# The volume per atom of CuAg2Sn (P2_1/m) as a function of biaxial strain in the (010) plane

The task is to find the biaxial strain in the (010) plane that brings the volume per atom of CuAg2Sn (P2_1/m) to 17.111 Å³ within 0.020 Å³. To this end, calculations were performed with r2SCAN in VASP. Only the settings -2.25, -1.5, -0.75 and 0 % are open to calculation in the present work.

The initial run was made at 0 % and produced 17.327 Å³. It is established that stretching a crystal usually gives it more volume. Given that the value so far is too high, the next setting to examine is -0.75 %, and its result is 17.212 Å³. On a straight-line estimate through the last two results, the target lies at about -1.41 %. The next run was therefore made at -1.5 %, the nearest possible setting, and gave 17.100 Å³. This value agrees with the target of 17.111 Å³ within the tolerance, and the search ends here.